## Finding the share of Al replaced by Ga that gives Al4CO4 (Cmc2_1) the wanted lattice parameter a

For Al4CO4 (Cmc2_1) we search for the share of Al replaced by Ga that gives a lattice parameter a of 5.77 Å within 0.01 Å. Each run is a PBEsol calculation in VASP. Runs are possible only at 0, 37.5, 50, 87.5 and 100 %.

At 87.5 % the result is 5.93 Å. Too high, but one point says nothing about the direction. A second run at 100 % gives 5.96 Å.

Fitting a straight line to the last two runs gives an estimate of about 21 %. We take 37.5 %, as close as we can get, and obtain 5.83 Å. From the last two runs, a straight line predicts the target at roughly 9 %. The nearest setting on offer is 0 %. It yields 5.76 Å. The result lies within the tolerance, and we stop the search at this point.